**Searching over pressure for a target density in Hf2GeO6 (C222)**

Using SevenNet-0 in SevenNet 0.13.0, I searched for the pressure that brings the density of Hf2GeO6 (C222) to 4.40 g/cm³, within 0.01 g/cm³. The available settings are 0, 0.5, 1 and 2 GPa. No runs are possible between or beyond these values.

My first run was at 0 GPa. It gave 4.36 g/cm³. At this point the result was too low. It is known that pressure raises the density, and that told me which side to search on. The next setting was 1 GPa, with a result of 4.43 g/cm³. The last two runs put the target at about 0.57 GPa on a straight line. At 0.5 GPa, the nearest available setting, I got 4.40 g/cm³. Since this lies within the tolerance, no further runs were needed. The search took three runs in total.